In this example we had 12 crystals of 5 elements and wanted to find one with a mean nearest-neighbour distance of 1.9308 Å, within 0.0200 Å. We calculated the mean nearest-neighbour distance with r2SCAN in the unnamed plane-wave code, one candidate at a time. Before starting, we collected the known mean atomic mass of each candidate in a table.

```
candidate       structure  mean atomic mass (u)
Mg4SiGeSn2N8           P1                  34.2
AlGa6InSb6As2        Imm2                  90.0
Zn2CdHg3Te3S3          Cm                 110.3
ScAlCuAgS4            I-4                  46.4
Ba2SrCaAg4Bi4        C2/m                 139.1
Ni2Ru2Si2GeSn          Pm                  70.9
Zr3Mn3Ir3SiGe2       Imm2                  99.0
Y2ScAl2In3N8         Cmm2                  45.8
Li2ZnSiSe2S2           C2                  41.2
BaSrCa2Nb2O9        P-3m1                  42.3
Al3In3Sb2AsP3        Amm2                  69.7
AlGaIn2AsP3            P1                  61.8
```

From earlier results we knew that, for crystals of 5 elements, the mean nearest-neighbour distance mostly rose with the mean atomic mass. So when we needed a larger mean nearest-neighbour distance, we looked at candidates with a higher mean atomic mass.

Our first calculation was for Li2ZnSiSe2S2, which gave 2.2705 Å. The result was above the target. We therefore picked Mg4SiGeSn2N8, with a lower mean atomic mass of 34.2 u, and got 1.9251 Å. This was the crystal we had been looking for, so the search stopped here.